We have 9 crystals that contain mercury and want one whose minimum optical phonon frequency is 21.1 cm⁻¹, plus or minus 1.0 cm⁻¹. One candidate at a time, we calculate it with PET-OMat-S in UPET.

We can start from what earlier calculations tell us, namely the bulk modulus of each candidate:

| candidate | structure | bulk modulus (GPa) |
|---|---|---|
| Mn2Al4NiHg | Pmmm | 117.22 |
| Zn5HgSe2S4 | P3m1 | 60.12 |
| NaEuInHg | P4/nmm | 24.81 |
| GdAgHgPt | F-43m | 81.00 |
| Li4NiHg2Sn | R3m | 47.86 |
| Ac4CdHgGe2 | R-3m | 46.40 |
| AlAgHg2S4 | I-42m | 55.47 |
| Sr2HgP2 | Ibam | 45.61 |
| Hg2Pb2Se3S | Pm | 37.08 |

Earlier results for crystals that contain mercury show that those with a higher bulk modulus mostly have a higher minimum optical phonon frequency. That gives us a way to choose the next candidate.

So we try Ac4CdHgGe2 first, and the minimum optical phonon frequency is 33.7 cm⁻¹. Too high. We go to a lower bulk modulus and take NaEuInHg, whose bulk modulus is 24.81 GPa. That gives 14.7 cm⁻¹. A linear estimate from the last two results points to a bulk modulus of roughly 32.08 GPa. So we take Hg2Pb2Se3S, whose bulk modulus is 37.08 GPa, and get 25.8 cm⁻¹. We've now done three runs, and it's worth stepping back. The pattern in the results, together with the search rule, points to a bulk modulus between 24.81 GPa and 37.08 GPa. When we check the candidates we haven't run yet, none of them has a value there. So we stop here without a match, and the closest result remains 25.8 cm⁻¹ for Hg2Pb2Se3S.